Matching a wanted mean nearest-neighbour distance within crystals that contain iodine

There are 10 candidates, all crystals that contain iodine. The goal is a mean nearest-neighbour distance of 3.0242 Å, with a tolerance of 0.0700 Å. Calculations use PBE in GPAW 26.7.0, one crystal at a time.

Below, each candidate appears with its known mean atomic mass.

```json
[
  {"candidate": "CsRbI8 (Pc)", "mean atomic mass (u)": 123.36},
  {"candidate": "CuAuI2 (P3m1)", "mean atomic mass (u)": 128.58},
  {"candidate": "Mg2AsI (R3m)", "mean atomic mass (u)": 62.61},
  {"candidate": "CrHI (P6_3/mmc)", "mean atomic mass (u)": 59.97},
  {"candidate": "K2PtI6 (Fm-3m)", "mean atomic mass (u)": 114.96},
  {"candidate": "Cs2IBr (P4/mmm)", "mean atomic mass (u)": 118.16},
  {"candidate": "CsRbI2 (R-3m)", "mean atomic mass (u)": 118.04},
  {"candidate": "InI3O9 (P6_3)", "mean atomic mass (u)": 49.19},
  {"candidate": "Ba2SeI2 (Ibam)", "mean atomic mass (u)": 121.49},
  {"candidate": "Mn2PI (P-6m2)", "mean atomic mass (u)": 66.94}
]
```

The choice is guided by earlier results for crystals that contain iodine. There, a higher mean atomic mass usually means a larger mean nearest-neighbour distance. First up: InI3O9, with a calculated mean nearest-neighbour distance of 1.8950 Å. The result is too low. Next is K2PtI6, with a higher mean atomic mass (114.96 u). It gives 3.0044 Å. This crystal meets the target of 3.0242 Å. The search stops.